The search concerns ZnCdO2 (P3m1): which share of Cd replaced by Mg gives a longitudinal speed of sound of 6.326 km/s, within 0.100 km/s? It is carried out with PBE in the unnamed plane-wave code. Only the settings 0, 33.3, 66.7 and 100 % can be used for runs.

A first run at 66.7 % gives 5.887 km/s. This lies below the target. For a second point, the run at 100 % gives 6.615 km/s. A target of 6.326 km/s falls between the results of the adjacent settings 66.7 % and 100 %. Both miss the tolerance. The best available is 100 %, at 6.615 km/s. The target is reached at about 87 % on a straight line between the two results.